At which biaxial strain in the (111) plane does the volume per atom of OsSi (P2_13) reach 13.470 Å³, give or take 0.040 Å³? Calculations with PBE in CP2K can answer that. The choice is limited to the settings that can actually be calculated, namely -2, -1, 0, +1 and +2 %.

We start at 0 % and get 13.665 Å³. Physics gives a clear hint here, since stretching a crystal usually gives it more volume. As the value so far is too high, the next step is -1 %, which yields 13.468 Å³. That does it. At -1 %, the result of 13.468 Å³ meets the target of 13.470 Å³, after two runs.